We determine the strain along the line at right angles to a shortest lattice vector under uniaxial stress for which the film height of GeSb2Te4 (single layer) comes to 10.924 Å, within 0.004 Å, by a sequence of calculations with PET-OMAD-S in UPET. At settings other than -1, -0.5, 0, +0.5 and +1 %, no runs could be done.

A first run is made at 0 %. It gives 10.874 Å. Being too low, the result calls for a change of setting whose direction is not yet known. The run at +1 % gives 10.835 Å.

A straight line through the last two runs reaches the target at about −1.28 %. The nearest available setting is −1 %, which gives 10.925 Å. The deviation from the target is now within the tolerance, and the search is concluded.